Out of 11 films that contain antimony, which one comes to a work function of 4.18 eV, within 0.02 eV? We check the candidates one after another with LDA in VASP 6.6.1.

From previous calculations, the candidates have these values of mean nearest-neighbour distance:

```
candidate	crystal structure	film	mean nearest-neighbour distance (Å)
GdY2Sb3(001)	–	9 Å, Y at the surface	3.01
In3SbAs2(010)	–	9 Å, As at the surface	2.83
GaSb(110)	zinc blende	6.5 Å	2.62
Sn2Sb3As5(11-20)	–	10 Å, Sn at the surface	2.72
InSb(010)	Pmmn	8.8 Å	2.97
NiSnSb2(11-20)	R3m	6.3 Å	2.56
Ga3SbAsP(100)	Imm2	6.0 Å	2.42
Sb4Te5Se(110)	C2/m	10.7 Å	2.88
Ga2SbN(110)	–	9 Å, N at the surface	2.17
AlInSbN(11-20)	R3m	5.8 Å	2.09
SbAs(11-20)	R3m	4.0 Å	2.68
```

The choice is guided by a pattern seen earlier in films that contain antimony. Those whose mean nearest-neighbour distance is larger mostly have a smaller work function.

We start with GaSb(110), which comes out at 4.88 eV. The value lies above the target. A crystal with a larger mean nearest-neighbour distance should help, so GdY2Sb3(001) (3.01 Å) is next, giving 4.19 eV. So this is the crystal we set out to find, and it took two runs to get there.